This search targets a band gap of 3.697 eV (within 0.050 eV) for Cs2HgF4 (I4/mmm), varying the biaxial strain in the (001) plane. All runs use GLLB-SC in GPAW. All structures had been relaxed with LDA before these calculations. Runs can be performed at -3, -1.5, 0, +1.5 and +3 %, but not at any intermediate setting.

Our first run is at 0 % and gives 4.322 eV. That is above the target. A second run, at +3 %, gives 4.628 eV and shows the direction. We reverse direction and run at −3 %, obtaining 3.678 eV. This is within the tolerance, so the search ends here after three runs.